Calculations with PBE, performed in the unnamed code, are used to determine the pressure at which LiVSe2 (R-3m) attains a density of states at the Fermi level of 1.318 states/eV per atom, within 0.010 states/eV per atom. The crystal structures were relaxed beforehand with PBEsol, a different method from the one used for these values. The admissible settings for a run are limited to 0, 2, 4 and 6 GPa.

The initial run is made at 0 GPa and gives 1.471 states/eV per atom. At the limit of the range the value obtained was higher than required. The search therefore moves inward to 2 GPa, for which the calculation gives 1.395 states/eV per atom.

A linear estimate from the last two runs places the target near 4.0 GPa. The closest available setting is 4 GPa, which gives 1.320 states/eV per atom. This satisfies the tolerance. In total the search comprised three runs.